The task is to find, among 13 crystals that contain selenium, a crystal whose band gap is 0.316 eV to within 0.020 eV. Each candidate is calculated in turn with PBEsol+D3(BJ), using VASP. All calculations start from structures that were relaxed with PBE+D3(BJ) in a previous step. The mean atomic mass of every candidate is known in advance and is given in the following table.

| candidate | structure | mean atomic mass (u) |
|---|---|---|
| Sn3Te2Se4 | P-3m1 | 103 |
| GaInSeS | P3m1 | 74 |
| GaIn3Se2S2 | P3m1 | 80 |
| Ga4TeSe3 | P3m1 | 80 |
| Al2TeSe | R3m | 65 |
| Al4Se3S3 | P2/m | 44 |
| Bi3SbTe3Se3 | Pm | 137 |
| Sn4Se5S3 | Cm | 80 |
| Bi2Sb2Te3Se3 | Cm | 128 |
| In2SeS | P-3m1 | 85 |
| In4Se3S | Cm | 91 |
| GaInSe2 | R3m | 86 |
| Ga7InSe8 | P3m1 | 77 |

Earlier results for crystals that contain selenium show that those with a higher mean atomic mass mostly have a smaller band gap, and we use this to guide the choice of candidates.

The calculation for Ga4TeSe3, our first candidate, yields 0.342 eV. Since we are above the target, the next candidate should have a higher mean atomic mass. We choose In2SeS, whose mean atomic mass is 85 u, and get 0.462 eV. Against our expectation, the result for In2SeS moved away from the target, a reminder that the mean atomic mass is only a rough guide. The search continues. Since we are above the target, the next candidate should have a higher mean atomic mass. We choose Sn3Te2Se4, whose mean atomic mass is 103 u, and get 0.000 eV. A straight line through the last two results puts the target at a mean atomic mass of about 91 u. Of the candidates left, In4Se3S is closest, at 91 u. It gives 0.308 eV. So In4Se3S is the crystal we were looking for, with a value of 0.308 eV, found after four runs.